## Shear modulus across crystals of the CsCl type: finding a crystal with a set value

Problem: which of 11 crystals of the CsCl type has a shear modulus of 31 GPa, within 4 GPa? The shear modulus is calculated for one candidate at a time with PET-MAD-S 1.6 in UPET.

Earlier calculations give the following values of mean nearest-neighbour distance for the candidates.

```
candidate  mean nearest-neighbour distance (Å)
MgAg                                    2.8581
SiSn                                    3.0010
ZnPd                                    2.6261
OsSi                                    2.5382
HfRu                                    2.8050
ThBi                                    3.4147
TiRu                                    2.6618
AlRu                                    2.5814
LiLu                                    3.0779
ZrRu                                    2.8323
CsBr                                    3.7450
```

Here we rely on earlier results for crystals of the CsCl type, in which a larger mean nearest-neighbour distance mostly goes together with a lower shear modulus.

We begin with ZrRu and obtain 62 GPa. Too high, then. Next is LiLu, whose mean nearest-neighbour distance of 3.0779 Å is larger, and it yields 22 GPa. From a linear estimate, the target corresponds to a mean nearest-neighbour distance near 3.0226 Å. The closest remaining crystal is SiSn, at 3.0010 Å, and its result is 5 GPa. Here the rule of thumb fails: SiSn lies further from the target, so more than mean nearest-neighbour distance matters. The search proceeds. As the value falls short of the target, the next candidate should have a smaller mean nearest-neighbour distance. This is MgAg, at 2.8581 Å, which gives 29 GPa. That result matches the target of 31 GPa, and the search stops after four runs.